Which of 11 films with (11-20) faces has a net spin moment per atom of 1.8 μB, within 0.1 μB? The net spin moment per atom is calculated for one candidate at a time with r2SCAN in VASP 6.6.1. Structural relaxation had been carried out earlier with PBE. Earlier calculations give the density of states near the Fermi level of every candidate, as set out in the following table.

```
candidate       crystal structure   film  DOS within 0.2 eV of the Fermi level (states/eV per atom)
TiIn(11-20)               WC type  9.3 Å                                                      0.650
FeNi(11-20)                  R-3m  7.6 Å                                                      0.869
Co2Ir(11-20)            CdI2 type  5.3 Å                                                      0.891
CoCu(11-20)                  R-3m  7.5 Å                                                      0.622
FeCo(11-20)               WC type  5.0 Å                                                      0.829
PrHg2(11-20)               P6/mmm  5.1 Å                                                      1.595
FePd(11-20)                  R-3m  6.8 Å                                                      0.803
CoNiPd(11-20)                P3m1  6.6 Å                                                      0.767
CdNiSe2(11-20)                R3m  6.1 Å                                                      0.519
Co2Pd(11-20)            CdI2 type  6.6 Å                                                      0.825
AlCoAg(11-20)                P3m1  4.2 Å                                                      0.604
```

The choice is guided by earlier results for films with (11-20) faces, in which a higher density of states near the Fermi level is mostly accompanied by a larger net spin moment per atom. TiIn(11-20) is taken first. Its net spin moment per atom is 0.6 μB. With the result below the target, FeNi(11-20) follows, having a density of states near the Fermi level of 0.869 states/eV per atom, which is higher. Its result is 1.9 μB. That result is within the tolerance, and this crystal is therefore the one sought.